# Matching a wanted mean nearest-neighbour distance within a set of crystals with the half-Heusler structure

Among 13 crystals with the half-Heusler structure, one with a mean nearest-neighbour distance of 2.803 Å, within 0.020 Å, is sought. Calculations with LAK in VASP 6.6.1 are run one candidate at a time. The mean atomic mass is known for all candidates. It is listed below.

| candidate | mean atomic mass (u) |
|---|---|
| HfPtSi | 133.9 |
| MgPdSb | 84.2 |
| LiAgS | 49.0 |
| LiMgN | 15.1 |
| TiNiSi | 44.9 |
| BaHF | 52.4 |
| MgCuN | 34.0 |
| MgNiSb | 68.3 |
| HfNiSn | 118.6 |
| MgAgN | 48.7 |
| ZrPdSn | 105.5 |
| MgPtSb | 113.7 |
| TaRuSb | 134.6 |

We choose candidates using a trend in earlier results for crystals with the half-Heusler structure. In these, the mean nearest-neighbour distance is mostly larger when the mean atomic mass is higher. For BaHF, the first candidate, the calculated mean nearest-neighbour distance is 2.729 Å. The value falls short of the target. MgNiSb, whose mean atomic mass is higher at 68.3 u, is calculated next. It gives 2.644 Å. This goes against the rule of thumb. MgNiSb moved the result away from the target, so other factors besides the mean atomic mass matter. The search continues. Since the value is too low, we move to a higher mean atomic mass. The candidate is ZrPdSn (105.5 u), which gives 2.798 Å. The value fits the target within the tolerance. The search ends after three runs.